**Finding the share of Pt replaced by Pd that gives Pt4Si3Ge (Pm) the wanted volume per atom**

For Pt4Si3Ge (Pm), we search for the share of Pt replaced by Pd that gives a volume per atom of 15.720 Å³ within 0.020 Å³, calculating each setting with PBE in VASP. Keep in mind that calculations are available only at 0, 25, 50, 75 and 100 %, so the answer has to be one of these settings.

The calculation at 0 % comes out at 15.757 Å³. Result of the first run, at an extreme setting: too high. Settings on one side are therefore excluded, and 50 % is run next. It gives 15.592 Å³. The results at 0 % and 50 % lie on either side of the target. A run at 25 %, between the two, gives 15.673 Å³. The search ends without a match. The neighbouring settings 0 % and 25 % give results on either side of 15.720 Å³, and both fall outside the tolerance. Of the two, 0 % comes closest, at 15.757 Å³. Interpolating linearly between them puts the target at about 11 %.